The task is to find the biaxial strain in the (0001) plane at which the mean nearest-neighbour distance of SiGe3Pb2 (P3m1) reaches 2.6342 Å, within 0.0010 Å. Calculations with PBE in GPAW answer it. The search is limited to 0, +1, +2 and +3 %. Runs cannot be made at any other setting.

The search starts at 0 %. The result is 2.6250 Å. So far the result is too low. Since stretching a crystal usually moves its atoms apart, the search moves to +1 %. That run gives 2.6342 Å. That is close enough to 2.6342 Å. No further runs are needed.